Which of 16 crystals that contain tungsten has a basal-plane Drude plasma energy of 1.6 eV, within 0.2 eV? The basal-plane Drude plasma energy is calculated for one candidate at a time with PBEsol in VASP.

The candidates and their Fermi velocities, as found in earlier calculations, are these:

```
candidate        mean Fermi velocity (×10⁵ m/s)
WMo3 (P4/mmm)                              4.82
Ti2CuW (P4/mmm)                            3.31
AlWMo (I4mm)                               3.55
WMoSiC (P3m1)                              4.46
VWGe (I4mm)                                3.35
NbWC (P3m1)                                6.35
NbWCN (P3m1)                               3.92
TaNbW2 (P4mm)                              7.23
WMoB (P3m1)                                5.77
TaW (P4/nmm)                               7.23
HfWC (P3m1)                                2.24
AlCoIrW (P4mm)                             4.49
WSiC2 (P3m1)                               4.61
AlWAsC (P3m1)                              6.57
HfWSi (P3m1)                               3.52
TiWGe (I4mm)                               3.44
```

Within crystals that contain tungsten, earlier results link a higher Fermi velocity to a higher basal-plane Drude plasma energy in most cases. This points the search to the next candidate.

For AlWAsC, calculated first, the result is 5.0 eV.

Too high. The next candidate should have a lower Fermi velocity, so we take NbWCN (3.92 ×10⁵ m/s). Its result is 2.3 eV.

The last two results, joined by a straight line, reach the target at a Fermi velocity of about 3.23 ×10⁵ m/s. Next comes Ti2CuW, the closest left at 3.31 ×10⁵ m/s, which gives 4.9 eV.

The result for Ti2CuW moved away from the target, against the rule of thumb. So the Fermi velocity is not all that counts, and the search continues. Since the value exceeds the target, HfWC follows, with a lower Fermi velocity of 2.24 ×10⁵ m/s. It yields 1.6 eV.

That settles the search: this crystal is the one wanted.